Finding the pressure that gives SrHfP2 (R-3m) a target volume per atom

I wanted to find the pressure at which the volume per atom of SrHfP2 (R-3m) reaches 22.82 Å³, within 0.03 Å³, using SevenNet-l3i5 calculations in SevenNet. Only the settings 0, 0.5, 1, 1.5 and 2 GPa are open to me for calculations.

The first run, at 1 GPa, gave 22.67 Å³. The last value was too low. Because pressure lowers the volume per atom, I chose 0 GPa for the next run, and it gave 22.95 Å³.

A straight line through the last two runs reaches the target at about 0.46 GPa. The nearest available setting is 0.5 GPa, which gave 22.81 Å³. The result lies within the tolerance of the target, so no further runs are needed.